To see at which shear strain between [110] and [001] Li2S (antifluorite) attains a minimum optical phonon frequency of 330 cm⁻¹, within 1 cm⁻¹, we run a sequence of calculations with PBEsol in VASP. We should keep in mind that runs can only be made at the following settings: 0, +1.5, +3 and +4.5 %.

At 0 %, the starting point, the result is 338 cm⁻¹. With the first run at one end of the range and its value too high, there is only one direction left to search. +1.5 % comes next and yields 330 cm⁻¹. That lies within the tolerance of the target, so the search ends here.